We search among 9 crystals that contain tungsten for one with a formation energy of -1.62 eV/atom within 0.02 eV/atom, computing one candidate at a time with PBEsol in the unnamed code. The candidates and their known mean atomic mass are:

| candidate | structure | mean atomic mass (u) |
|---|---|---|
| Ti3WSi2Ge2 | Pm | 66 |
| AgRu2W | Heusler | 123 |
| CuWO4 | P2/c | 52 |
| Pt2W | Immm | 191 |
| TaWMo2N2 | P4mm | 97 |
| TaV2WC4 | C2/m | 64 |
| HfW2 | cubic Laves | 182 |
| VW3N4 | P-6m2 | 82 |
| W3Mo | Cmcm | 162 |

Among crystals that contain tungsten, a higher mean atomic mass mostly goes with a higher formation energy, according to earlier results. We use this to pick the next candidate. The search opens with VW3N4. Its formation energy is -0.59 eV/atom. Too high. Next comes CuWO4, with a lower mean atomic mass of 52 u. We obtain -1.61 eV/atom. The result lies within the tolerance. We take this crystal as the answer and end the search.